Which of 9 crystals of space group Cmcm reaches a maximum atomic spin moment of 3.636 μB, within 0.090 μB? To answer this, the maximum atomic spin moment is calculated with PBE in SIESTA, one candidate after another.

The volume per atom of each candidate, known from earlier calculations, is listed in the following table.

```
candidate  volume per atom (Å³)
NaCrF3                   12.706
CaFeSO                   16.216
KLaCrO4                  13.338
NaFeF3                   12.200
CdIrO3                   11.589
NaVNiO4                  11.806
CrNiO4                   11.738
CaCoSO                   15.577
VPO4                     10.982
```

Earlier results for crystals of space group Cmcm show that those with a larger volume per atom mostly have a larger maximum atomic spin moment, and this trend guides the choice of candidates. The first crystal calculated is VPO4, which gives 1.892 μB. The result is too low, so a candidate with a larger volume per atom is needed, and NaCrF3, at 12.706 Å³, gives 3.714 μB. With this result, the crystal in question is identified as the one that was sought, after two runs in total.